### Determination of the pressure at which HfTe2 (CdI2 type) attains a prescribed Fermi velocity

The task is to find the pressure at which the Fermi velocity of HfTe2 (CdI2 type) reaches 5.83 ×10⁵ m/s, within 0.08 ×10⁵ m/s. This is answered by calculations with LDA in PySCF. Before these calculations, the structures were relaxed with PBE+D3(BJ). The settings for which runs can be made are limited to 0, 2, 4, 6 and 8 GPa. Values between or beyond these cannot be calculated.

A first run is made at 0 GPa. It gives 5.19 ×10⁵ m/s. The first run, at the extreme setting, gave a value that was too low, which leaves only one direction open. The run at 4 GPa comes next and yields 6.37 ×10⁵ m/s. A linear estimate from the last two results places the target at about 2.2 GPa. The closest setting available, 2 GPa, gives 5.86 ×10⁵ m/s. The target is thus met within the tolerance, and the search concludes after three runs.